Which of 11 crystals that contain germanium has a transverse speed of sound of 4.179 km/s, to within 0.100 km/s? Each candidate is calculated in turn with PET-OMat-S in UPET.

Earlier calculations give the following mean nearest-neighbour distance for the candidates:

| candidate | structure | mean nearest-neighbour distance (Å) |
|---|---|---|
| SiGeSn4N8 | Pm | 1.91 |
| NbVW2Si4Ge4 | Pmmm | 2.65 |
| HfPdGe | half-Heusler | 2.66 |
| GeSn2Pb3 | P3m1 | 2.84 |
| Ag2HgGeTe3Se | Aem2 | 2.64 |
| RuGe | CsCl type | 2.63 |
| NaLi3Ge8N12 | Cm | 1.89 |
| Cd2Ge2Bi3P | C2 | 2.60 |
| Ti4Pd7Ge6 | Im-3m | 2.62 |
| Nb3Ni3Si2GeSn | Pm | 2.40 |
| Co3NiSi3Ge | R3 | 2.33 |

In earlier results for crystals that contain germanium, those with a larger mean nearest-neighbour distance have mostly had a lower transverse speed of sound. This trend, which holds for crystals that contain germanium, is used to guide the choice.

The first calculation, for Nb3Ni3Si2GeSn, gives a transverse speed of sound of 2.689 km/s.

As the result is too low, the search moves to a smaller mean nearest-neighbour distance, choosing SiGeSn4N8 (1.91 Å). This gives 2.711 km/s.

The value is below the target. The next candidate has a smaller mean nearest-neighbour distance: NaLi3Ge8N12, at 1.89 Å, which gives 4.223 km/s.

This crystal is therefore the one that was looked for, and no further candidates need checking.